The task is to find which of 13 crystals of space group I-42m has a formation energy of -2.7398 eV/atom, within 0.1000 eV/atom. We shall calculate the formation energy with PBEsol in SIESTA, taking one candidate after another. Before we start, here is the mean atomic mass of each candidate, which is known in advance.

| candidate | mean atomic mass (u) |
|---|---|
| Zn2InCuS4 | 54.7 |
| Al4SeCN2 | 28.4 |
| CdCu2GeTe4 | 102.8 |
| In4GeSb2Se | 106.8 |
| LaScAl2O6 | 33.4 |
| Zr2HfSiO8 | 43.1 |
| Li3PO4 | 14.5 |
| ZrNb2SnO8 | 43.6 |
| Cu2SnO4 | 44.3 |
| HfAu4S4 | 121.6 |
| LuYAl2O6 | 41.4 |
| In2CdGeSb4 | 112.7 |
| NaMg2AlSe4 | 51.8 |

Among crystals of space group I-42m, a higher mean atomic mass has mostly gone with a higher formation energy in earlier results, and this helps us decide what to try next.

The search starts with LuYAl2O6, for which we obtain -3.5198 eV/atom.

That falls short of the target, so we choose a candidate with a higher mean atomic mass, namely Zn2InCuS4 at 54.7 u. The calculation gives -0.6674 eV/atom.

A linear estimate from the last two results suggests a mean atomic mass of about 45.0 u. Among those left, Cu2SnO4 is nearest at 44.3 u. Its result is -0.7416 eV/atom.

Since the value is too high, we look for a lower mean atomic mass. Zr2HfSiO8 has 43.1 u, and its result is -3.4394 eV/atom.

That is too low, so we pick a crystal with a higher mean atomic mass: ZrNb2SnO8, whose mean atomic mass is 43.6 u. It gives -2.6722 eV/atom.

This lies within the tolerance, so we have found our crystal after five runs.